The aim is the share of Se replaced by S giving Li2Se (antifluorite) a maximum zone-centre vibration frequency of 491.82 cm⁻¹, within 2.00 cm⁻¹, found by PBEsol calculations in VASP 6.6.1. Results are available solely for 0, 25, 50, 75 and 100 %.

The first run, at 0 %, gives 461.27 cm⁻¹. With the first run at the end of the range already too low, the remaining candidates lie on one side. Of these, 25 % comes next and gives 480.13 cm⁻¹. By a straight line through the two latest runs, the target lies at about 40 %, so 50 % is next, giving 491.75 cm⁻¹. The target of 491.82 cm⁻¹ is thus met within the tolerance.